### Finding the share of Se replaced by S that gives Bi2Se3 (Pnma) a chosen density

We look for the share of Se replaced by S that brings the density of Bi2Se3 (Pnma) to 7.393 g/cm³ within 0.040 g/cm³, using PBEsol in the unnamed plane-wave code. The set of possible settings consists of 0, 33.3, 66.7, 83.3 and 100 % and nothing in between.

We start at 83.3 % and obtain 7.211 g/cm³. That is too low, and one run does not show which way to go, so we try 33.3 %. It gives 7.562 g/cm³. A straight line through the last two runs reaches the target at about 57 %. The nearest available setting, 66.7 %, gives 7.378 g/cm³. We accept this result, since it falls within the tolerance around the target 7.393 g/cm³. The search ends after three runs.